For Nb2O5 (C2/m), a density of 4.418 g/cm³ is targeted, with a tolerance of 0.008 g/cm³. The biaxial strain in the (100) plane is varied, and each setting is calculated with r2SCAN in the unnamed code. Runs could be carried out at -1.5, -0.75, 0, +0.75 and +1.5 % and at no other setting.

The first run, at 0 %, gives 4.496 g/cm³. The value obtained so far was too high. It is known that stretching a crystal usually lowers its density. The next run therefore used +0.75 %, on the side this points to. It gave 4.459 g/cm³. A straight line through the last two runs reaches the target at about +1.58 %. The nearest available setting is +1.5 %, which gives 4.421 g/cm³. The result meets the target of 4.418 g/cm³ within the tolerance. No further run is needed, and the search ends after three runs.

For reference, the following table gathers the runs in their original order.

| strain (%) | density (g/cm³) |
|---|---|
| 0 | 4.496 |
| 0.75 | 4.459 |
| 1.5 | 4.421 |